# BN (wurtzite): shear strain between [11-20] and [0001] required for a target lattice thermal conductivity at 300 K

Calculations with PBEsol in GPAW serve to find the shear strain between [11-20] and [0001] at which the lattice thermal conductivity at 300 K of BN (wurtzite) equals 708.27 W/(m K) within 0.40 W/(m K). Runs could be performed at 0, +0.75, +1.5 and +2.25 % and at no other settings.

At 0 %, the first run yields 710.15 W/(m K). The value from the first run, made at an extreme setting, exceeds the target. With the search thus confined to one side, +0.75 % follows and gives 708.41 W/(m K). This is close enough to the target, and two runs suffice.